### Adjustment of biaxial strain in the (001) plane to reach the required volume per atom of TiAl8Co4NiPt2 (Imm2)

Calculations with PBE in VASP 6.6.1 were run to find the biaxial strain in the (001) plane that brought the volume per atom of TiAl8Co4NiPt2 (Imm2) to 13.278 Å³ within 0.020 Å³. The available runs covered 0, +1, +2 and +3 %, and nothing in between or beyond.

The first run, at 0 %, gave 13.132 Å³. It was known that stretching a crystal usually gives it more volume. As the current value was too low, the search moved to +2 %, which gave 13.409 Å³.

By linear estimate from the two latest runs, the target lay near +1.1 %. The next run used +1 % and gave 13.273 Å³. This satisfied the target value, 13.278 Å³, within the tolerance. The search was stopped after three runs.